Calculations with rev-vdW-DF2 in CP2K were used to find at which strain along [1-100] under uniaxial stress the uniaxial stress of ScInN2 (P3m1) came to -2.5 GPa, within 0.3 GPa. The runs were restricted to the following settings: -2, -1, +1 and +2 %.

Starting at -1 %, the calculation returned -1.3 GPa.

The result up to this point was too high. Because more stretching needs more tensile stress, the setting was changed to -2 %. This gave -2.6 GPa.

This was within the tolerance, and the search ended.

Interpolation between the runs placed the exact value of -2.5 GPa at roughly -1.92 %.